At what share of Te replaced by Se does the band gap of MgGa2Te4 (I-4) come to 2.76 eV within 0.07 eV? I determined this with HSE06 calculations in VASP 6.6.1. The geometries come from an earlier relaxation with PBEsol. The available runs cover 0, 25, 50, 75 and 100 % and nothing in between.

The first run, at 25 %, gives 2.26 eV. Since the result is too low and one point gives no direction, I add a run at 50 %. It gives 2.35 eV. Since the last step fell short, I continue to 100 % and get 2.95 eV. Drawing a straight line through the last two results puts the target at about 84 %. At 75 %, the nearest setting I can use, the result is 2.59 eV. The search ends without a match. The target, 2.76 eV, falls between the results for the neighbouring settings 75 % and 100 %, and neither of them is close enough. I list 75 % as the nearest, with 2.59 eV. Interpolating linearly between the two, I would expect the target at about 87 %.

The table below gives every run, in the order in which I ran them.

```
share replaced (%)  band gap (eV)
25                           2.26
50                           2.35
100                          2.95
75                           2.59
```